### Which share of Li replaced by Na brings the mean nearest-neighbour distance of LiCl (rock salt) to its target value

The question for this part of the work was at what share of Li replaced by Na the mean nearest-neighbour distance of LiCl (rock salt) comes to 2.83 Å, within 0.01 Å. We answered it with PBE+D4 calculations in CP2K. The calculations could only be carried out at 0, 25, 50, 75 and 100 %, so the answer has to be read from these settings.

We began at 50 % and obtained 2.71 Å. That was lower than wanted, but one run could not show which way to go, so we probed at 0 % as well and found 2.55 Å. The last step went the wrong way, so we moved to the other side, to 75 %, which gave 2.78 Å. Following a straight line through the previous two results, we expected to meet the target at about 91 %. The closest available setting, 100 %, gave 2.83 Å. That is close enough to the target of 2.83 Å, and no further runs were needed.